Finding the share of Sr replaced by Mg that gives SrO (rock salt) a target volume per atom

This search looks for the share of Sr replaced by Mg that brings the volume per atom of SrO (rock salt) to 9.555 Å³ within 0.400 Å³, using SIESTA with PBE. The set of settings that can be run is fixed to 0, 25, 50, 75 and 100 %.

We start at 0 % and get 17.615 Å³. With the first run at the end of the range already too high, every remaining candidate lies on one side. The workflow picks 25 % and obtains 16.179 Å³.

The direction is right and the step was too short. Going on to 75 %, we get 12.435 Å³. The last step went the right way but not far enough, so we go further, to 100 %. It gives 9.810 Å³. At 100 % we reach 9.810 Å³, so the target is met. In all, four runs were needed.